At which strain along [010] under uniaxial stress does TiSi (Pnma) have a density of 4.30 g/cm³, within 0.01 g/cm³? To be answered by r2SCAN calculations in the unnamed plane-wave code. Runs are available only at -1.5, 0, +1.5 and +3 %.

First run at +1.5 % gives 4.25 g/cm³. Value so far is too low. Since stretching a crystal usually lowers its density, the next setting is 0 %, which gives 4.28 g/cm³. Estimate by straight line: -1.0 %. Next run at -1.5 %: 4.31 g/cm³. That meets the tolerance. No further runs needed.

All runs described above, in the order they were made:

| strain (%) | density (g/cm³) |
|---|---|
| 1.5 | 4.25 |
| 0 | 4.28 |
| -1.5 | 4.31 |